## Selecting from crystals that contain gallium by bulk modulus

Target bulk modulus 83.0 GPa, tolerance 1.0 GPa, among 13 crystals that contain gallium. Calculations one candidate at a time, PET-MAD-S 1.6 in UPET. Formation energy of each candidate, from earlier calculations:

```
candidate            formation energy (eV/atom)
GaIn2As3 (P3m1)                          -0.377
Ga4InSb3As2 (R3m)                        -0.258
AlGa3In4SbN7 (Pm)                        -0.295
Ga5As2P2N (R3m)                          -0.332
GaIn4As2P3 (R3m)                         -0.364
Al3Ga3BiSb3As2 (Cm)                      -0.287
Ga2Cu2TeS3 (C2)                          -0.606
AlGa4P5 (I-4m2)                          -0.565
Ga2InBi3 (P3m1)                          -0.036
Lu2ScGa9 (P-3m1)                         -0.520
La3GaIn2Pt3 (Amm2)                       -1.109
GaIn2As2P (I-4m2)                        -0.386
Al2Ga3InAs4P2 (Pm)                       -0.506
```

Earlier results for crystals that contain gallium show that a higher formation energy mostly goes with a lower bulk modulus. This guides the choice of the next candidate. First run on GaIn4As2P3: 62.2 GPa. A lower formation energy should raise the result. Candidate Ga2Cu2TeS3 (-0.606 eV/atom) gives 70.0 GPa. A straight line through the last two results puts the target at a formation energy of about -1.009 eV/atom. Nearest among those left: La3GaIn2Pt3 (-1.109 eV/atom), giving 82.5 GPa. This crystal meets the target within tolerance, found after three runs. End of search.